# Screening crystals that contain aluminium by effective hole mass

Which of 14 crystals that contain aluminium reaches an effective hole mass of 0.31 mₑ, within 0.03 mₑ, is settled by calculation. With PBEsol in GPAW, the candidates are treated one at a time. The table below lists the band gap of each candidate, as known from earlier calculations.

```json
[
  {"candidate": "Al3AsP2", "structure": "I-4m2", "band gap (eV)": 1.356},
  {"candidate": "AlGaCu2Te2Se2", "structure": "C2", "band gap (eV)": 0.420},
  {"candidate": "AlIn2As2P", "structure": "P3m1", "band gap (eV)": 0.487},
  {"candidate": "CaHfAl2O6", "structure": "P4/mmm", "band gap (eV)": 2.156},
  {"candidate": "Al3As2P", "structure": "Cc", "band gap (eV)": 1.342},
  {"candidate": "AlIn2AsP2", "structure": "Cm", "band gap (eV)": 0.976},
  {"candidate": "YScAlInN4", "structure": "P2/m", "band gap (eV)": 1.427},
  {"candidate": "Al2CuAgS4", "structure": "I-4", "band gap (eV)": 1.604},
  {"candidate": "AlGa2As3", "structure": "I-4m2", "band gap (eV)": 0.808},
  {"candidate": "Al4As3P", "structure": "P-43m", "band gap (eV)": 1.229},
  {"candidate": "Al8SbAs7", "structure": "Pm", "band gap (eV)": 1.203},
  {"candidate": "Sc2AlN3", "structure": "I-4m2", "band gap (eV)": 2.029},
  {"candidate": "Al8AsP7", "structure": "P3m1", "band gap (eV)": 1.694},
  {"candidate": "Al2InAsP2", "structure": "I-4m2", "band gap (eV)": 1.413}
]
```

The choice is guided by what earlier results show for crystals that contain aluminium: a larger band gap usually comes with a larger effective hole mass.

Starting with Al3As2P, we find an effective hole mass of 0.27 mₑ. Too low. Following the rule of thumb, we choose Al3AsP2, whose band gap of 1.356 eV is larger, and find 0.30 mₑ. This is the crystal we sought: Al3AsP2, with 0.30 mₑ, found after two runs.